# Locating a specified band gap among crystals of space group C2/c

Objective: identify which of 9 crystals of space group C2/c has a band gap of 0.99 eV, within 0.20 eV. The band gap is calculated with r2SCAN in VASP 6.6.1, one candidate at a time.

Candidate formation energies from earlier calculations are tabulated below.

```
candidate	formation energy (eV/atom)
TaAsO5	-2.236
Ta2O5	-3.114
Na3BSeS2	-1.086
YTaO4	-3.598
NaMgBO3	-2.664
CoPd3	-0.009
Li7NbAs4	-0.846
AuO	-0.144
Cu2PbO2	-0.820
```

The choice of candidate follows a trend seen in earlier results for crystals of space group C2/c. There, a higher formation energy mostly comes with a smaller band gap. First run: Na3BSeS2, giving 2.80 eV. The last value is too high. Moving to a higher formation energy, the next candidate is CoPd3, with -0.009 eV/atom. It gives 0.00 eV. By a linear estimate from the last two results, the target lies at a formation energy near -0.390 eV/atom. AuO, at -0.144 eV/atom, is the closest remaining candidate and gives 0.00 eV. The result is below the target, so the next candidate has a lower formation energy: Cu2PbO2, at -0.820 eV/atom. It gives 0.87 eV. This crystal meets the target of 0.99 eV within tolerance. The search ends after four runs.